Sought: a crystal among 12 crystals of space group I-42d with a minimum optical phonon frequency of 110.9 cm⁻¹, to within 3.0 cm⁻¹. Calculations use r2SCAN in the unnamed code, one candidate after another.

Each candidate's bulk modulus is known from earlier calculations and appears in the following table.

```
candidate  bulk modulus (GPa)
CdSiAs2                  68.3
CdSnAs2                  55.1
ZnGeP2                   84.4
Si2PbN4                 189.6
CdGeAs2                  61.4
ZnGeAs2                  69.9
InAuTe2                  48.8
AlCuSe2                  72.0
MgSiAs2                  65.7
CuInS2                   73.6
GaAgSe2                  57.6
InCuSe2                  61.1
```

The choice rests on earlier results for crystals of space group I-42d, in which a higher bulk modulus mostly comes with a higher minimum optical phonon frequency. GaAgSe2 comes first. Its minimum optical phonon frequency is 24.8 cm⁻¹. The result is too low. Next is Si2PbN4, whose bulk modulus is higher at 189.6 GPa, and it gives 111.7 cm⁻¹. This crystal is the one that was looked for, so the search ends here.